**A search among crystals that contain barium for a chosen Debye temperature**

In this section I look among 10 crystals that contain barium for one whose Debye temperature is 250.1 K, to within 8.0 K. Each candidate was calculated in turn with rigid-ion Morse, using LAMMPS.

The following table shows the mean atomic mass for each candidate, known in advance.

```
candidate                  mean atomic mass (u)
BaSr2Ti2SnO9 (P3m1)                          45
BaO (NiAs type)                              77
Ba4TiSnO8 (C2/m)                             60
BaZr2O5 (C2/m)                               50
BaSrZrTiO6 (P4_2/mmc)                        46
BaSiO3 (cubic perovskite)                    43
Ba2SrTi3O9 (P-3m1)                           43
Ba2SrZrTi2O9 (P-3m1)                         46
BaSr2Zr3O9 (Cmmm)                            49
Ba2SrZr2SnO9 (Cmmm)                          54
```

In earlier results for crystals that contain barium, the mean atomic mass and the Debye temperature have mostly moved in opposite directions, a higher mean atomic mass going with a lower Debye temperature. I follow this trend in picking the next candidate.

The search starts with BaSr2Zr3O9. Its Debye temperature is 579.1 K.

Since the value exceeds the target, the next candidate should have a higher mean atomic mass. I chose Ba4TiSnO8 (60 u) and obtained 360.7 K.

This is too high, so I turned to a crystal with a higher mean atomic mass: BaO, whose mean atomic mass is 77 u. It gives 252.9 K.

With this, I have found the crystal sought. The search took three runs.